We searched 12 crystals of space group P3m1 for a crystal whose transverse speed of sound equals 2.2 km/s to within 0.1 km/s, calculating one candidate at a time with SevenNet-0 in SevenNet 0.13.0. Previously calculated values of the mean nearest-neighbour distance for the candidates are summarised below.

| candidate | mean nearest-neighbour distance (Å) |
|---|---|
| TiMoC | 2.104 |
| TiWC | 2.110 |
| InBPN | 1.814 |
| ZnHgS2 | 2.419 |
| TaNbN2 | 1.962 |
| MnCo9PdPt | 2.506 |
| NbSi7C8 | 1.904 |
| NbSi5C6 | 1.907 |
| TiCrC | 2.029 |
| Zn2Hg2SeS3 | 2.450 |
| Zn2CdHgS4 | 2.415 |
| HfSi2C3 | 1.944 |

Earlier results for crystals of space group P3m1 showed that those with a larger mean nearest-neighbour distance mostly had a lower transverse speed of sound. This guided the choice of candidates.

For NbSi5C6, the first crystal calculated, the result was 5.1 km/s. The result was too high, so a crystal with a larger mean nearest-neighbour distance was chosen next: MnCo9PdPt, with a mean nearest-neighbour distance of 2.506 Å. It gave 2.2 km/s. This crystal was therefore the one sought, and the search ended.